## Strain along [100] under uniaxial stress required for a target density of states near the Fermi level in Sr2MoO4 (I4/mmm)

Target: a density of states near the Fermi level of 0.41 states/eV per atom for Sr2MoO4 (I4/mmm), within 0.01 states/eV per atom. Variable: strain along [100] under uniaxial stress. Method: PBEsol in VASP. Runs are available only at -2.4, -1.2, 0, +1.2 and +2.4 %.

At 0 % the result is 0.35 states/eV per atom. Since the value is too low and a single run gives no direction, the next run is at +2.4 %. Result: 0.41 states/eV per atom. This is within tolerance. The search ends.